# How the uniaxial strain along z changes the pressure of Be2C (Fm-3m)

In this example we search for a value of the uniaxial strain along z. At that value, the pressure of Be2C (Fm-3m) should be -2.09 GPa, give or take 0.40 GPa. We use PBEsol in the unnamed plane-wave code for every run. Keep in mind that only a few settings are available. They are -3, -2.5, -2, -1.5, -1, +1, +1.5, +2, +2.5 and +3 %.

The first run is at -2 %. It gives 4.34 GPa. The current value is too high. Here the physics helps, since stretching a crystal lowers the pressure in it. The next setting is therefore +1 %. It gives -2.00 GPa. That is what we wanted. The target of -2.09 GPa is reached within the tolerance, and the search ends after two runs.